Matching a wanted Young's modulus within crystals that contain oxygen

Which of 15 crystals that contain oxygen has a Young's modulus of 65 GPa, within 7 GPa? We answer this one candidate at a time. Each calculation uses MACE-MPA-0 in MACE. Each candidate's formation energy was calculated before. The values are listed here.

```
candidate               formation energy (eV/atom)
MgZn2CdSi2O8 (C2/m)                          −2.19
BaSrHf6O12 (R3m)                             −2.98
Ba4BiSb2AsO12 (I4/mmm)                       −2.11
CaTiAl2O6 (P4/mmm)                           −2.74
LaTa2AlO8 (C2)                               −3.12
GaAu2BiO4 (P-3m1)                            −0.94
Mg2SiGeO6 (C2/m)                             −2.41
Na2TaNbO6 (P4mm)                             −2.68
LiAsO3 (R-3c)                                −1.46
MgCdCuO3 (Cm)                                −1.44
MgZn4CdO6 (Cmmm)                             −1.57
Sr2HfSnO6 (P4/m)                             −2.96
InTlB2O6 (R-3)                               −1.96
AlIn2BO6 (R32)                               −2.14
MgZn2CuO4 (Pm)                               −1.59
```

We limit the rule to crystals that contain oxygen. For these, earlier results show that a higher formation energy mostly means a lower Young's modulus. The next candidate is chosen accordingly. First candidate: MgZn2CdSi2O8, with a Young's modulus of 172 GPa. The value is too high. We choose GaAu2BiO4, whose formation energy is higher, at −0.94 eV/atom. It returns 53 GPa. The value falls short of the target. We pick a lower formation energy. MgCdCuO3 has −1.44 eV/atom and yields 68 GPa. That is the crystal we wanted. The search took three runs.